**Finding the shear strain between [110] and [001] that gives ZrN (rock salt) the wanted Fermi velocity**

We look for the shear strain between [110] and [001] that brings the Fermi velocity of ZrN (rock salt) to 10.47 ×10⁵ m/s, to within 0.01 ×10⁵ m/s, calculating with PBEsol in SIESTA 5.4.2. Only the settings 0, +0.75, +1.5 and +2.25 % were available for the calculations.

At +0.75 %, the first calculation gives 10.51 ×10⁵ m/s. Since the value is too high and one run leaves the direction open, we add a run at +1.5 %, giving 10.47 ×10⁵ m/s. The result is within the tolerance, so the search is complete after two runs in total.